The search determines the share of Hf replaced by Zr at which the longitudinal speed of sound of Hf3AlN (Cmcm) reaches 6.57 km/s to within 0.08 km/s, using r2SCAN calculations in the unnamed plane-wave code. The computed data cover only the settings 0, 33.3, 66.7, 83.3 and 100 %.

Run one, at 100 %, gives 6.79 km/s. Since the result at the extreme setting was already too high, the search continues on the one remaining side with 83.3 %, which gives 6.38 km/s. Neither 83.3 % nor 100 %, adjacent among the available settings, gives a result within the tolerance of the target value, although the target of 6.57 km/s lies between them. The best available is 83.3 %, at 6.38 km/s. The straight line joining the two results meets the target at about 91 %.